**Finding the thickness of a film with (10-10) faces at which Rb2SnF6 (P-3m1) reaches a target electron affinity**

Calculations with PBE in GPAW are used to determine the thickness of a film with (10-10) faces at which the electron affinity of Rb2SnF6 (P-3m1) equals 2.228 eV, within a tolerance of 0.010 eV. Only the settings 5.4, 10.7, 16.1 and 21.4 Å can be used in the calculations.

A first calculation is made at 21.4 Å. The result is 2.270 eV.

An initial value above the target, obtained at the limit of the range, left settings on only one side to try. Next was 16.1 Å: 2.234 eV.

This agrees with the target of 2.228 eV within the tolerance, which concludes the search after two runs.